Task: among 12 films with (100) faces, find one with an electron affinity of 0.91 eV ± 0.08 eV. Candidates are calculated one by one with HSE06@PBE in GPAW. Relaxation of the structures had been done with PBEsol in advance. The table below lists the band gap for each candidate, as obtained in earlier calculations.

| candidate | crystal structure | film | band gap (eV) |
|---|---|---|---|
| GaAlN2(100) | Pmn2_1 | 7.9 Å | 3.5 |
| Si5Ge(100) | I-4m2 | 5.8 Å, H-capped | 2.2 |
| BaHCl(100) | – | 9 Å, Ba at the surface | 4.6 |
| LiGaS2(100) | Pmn2_1 | 13.3 Å | 3.3 |
| Al4GaP5(100) | Imm2 | 7.7 Å | 2.1 |
| Ga2InAs2P(100) | I-4m2 | 8.1 Å | 1.5 |
| BaZnAsF(100) | P4/nmm | 8.4 Å | 1.7 |
| GaIn4P5(100) | Imm2 | 6.1 Å | 1.1 |
| Nb2SeCO2(100) | P2_1 | 5.4 Å | 1.9 |
| Ga3AsP2(100) | Cmc2_1 | 5.8 Å | 1.6 |
| CdPb3Te4(100) | C2/m | 21.9 Å | 0.9 |
| GaAlP2(100) | Pmn2_1 | 5.8 Å | 1.9 |

Among films with (100) faces, earlier results indicate that a larger band gap mostly goes with a smaller electron affinity. The choice of candidates was guided by this.

For LiGaS2(100), taken first, the electron affinity is found to be 3.44 eV. Above target, hence a candidate with a larger band gap: BaHCl(100) (band gap 4.6 eV) gives 0.95 eV. This crystal is the one sought, and the search ends here.